### Going through films that contain aluminium to hit a chosen electron affinity

We're looking among 12 films that contain aluminium for one with an electron affinity of 4.6 eV, to within 0.1 eV. We work through them one by one, using HSE06@PBE in GPAW 26.7.0. The geometries come from an earlier relaxation with PBEsol. For each candidate, the band gap is already known from earlier calculations, as shown in the table.

```
candidate          crystal structure    film  band gap (eV)
AlGa5P6(010)                      Cm   5.8 Å            1.0
AlGa3SbAs3(010)                   Cm   6.1 Å            0.6
Al2GaN3(11-20)                  P3m1   7.8 Å            3.3
Al3SbAsP(010)                     Cm   8.2 Å            1.7
Al2AsP(11-20)                   P3m1  11.8 Å            2.3
AlGa4As5(100)                   Imm2   6.0 Å            0.8
AlN(10-10)                  wurtzite  16.2 Å            4.0
AlPO4(100)                       I-4   7.6 Å            5.6
Al5As2P3(010)                   Imm2   9.8 Å            1.6
AlGaSe3(010)                      Cm   5.7 Å            1.8
AlSb(10-10)                 wurtzite   7.5 Å            1.6
AlGa4InAs2P4(010)                 Cm  11.9 Å            1.5
```

Here's a helpful pattern: among films that contain aluminium, the band gap and the electron affinity tend to move in opposite directions. A larger band gap mostly means a smaller electron affinity.

The first candidate is Al2AsP(11-20), which gives 3.6 eV. Since the result is below the target, we pick AlGa4As5(100) with its smaller band gap of 0.8 eV. That gives 4.7 eV. So the search stops here: this crystal is the one, found after two runs.